Using PBE+D3(BJ) in VASP 6.6.1, we calculate the minimum direct gap of 11 sheets that contain antimony one by one until a value of 0.97 eV, within 0.04 eV, is found. Earlier calculations provide the mean nearest-neighbour distance for every candidate. These values are collected below.

| candidate | form | mean nearest-neighbour distance (Å) |
|---|---|---|
| SbBrO | 2 layers | 2.5460 |
| Sb2Te2Se | turned 180°, Te over Se | 2.9471 |
| ScBiSb2Te3Se3 | 2 layers | 2.8154 |
| GaSbSe2S | turned 180°, Se over Sb | 2.6259 |
| VSbC2 | single layer | 2.0000 |
| Sb2TeSeS | parallel, Te over Sb | 2.8540 |
| Ga2Sb4Te3Se6 | single layer | 2.6697 |
| Bi2Sb2Se3S3 | single layer | 2.7926 |
| Bi2Sb2TeSe4S | single layer | 2.8270 |
| ScSbTeSe2 | 2 layers | 2.8031 |
| InBiSb4Te9 | 2 layers | 3.0043 |

Earlier results for sheets that contain antimony show a tendency for the minimum direct gap to be smaller when the mean nearest-neighbour distance is larger. This is used to guide the selection.

For ScBiSb2Te3Se3, the first candidate, the minimum direct gap comes out as 0.56 eV.

Because this is too low, the search moves to GaSbSe2S, a crystal with a smaller mean nearest-neighbour distance of 2.6259 Å. Its result is 0.96 eV.

This crystal matches the target of 0.97 eV within the tolerance and is the one that was looked for.